At which biaxial strain in the (0001) plane would the longitudinal speed of sound of SrAlSiH (P3m1) come to 6.089 km/s, within 0.010 km/s? We answered this with PBEsol runs in Quantum ESPRESSO 7.5. Runs were possible only at -2.25, -1.5, -0.75 and 0 %.

We started at 0 %, which gave 5.898 km/s. With the first run at one end of the range and its value too low, the remaining settings all lay on one side. We ran -0.75 % next and obtained 5.968 km/s. Following a straight line through the previous two runs to about -2.05 %, we ran at the nearest setting, -2.25 %, and obtained 6.093 km/s. It was within the tolerance, so the search stopped there.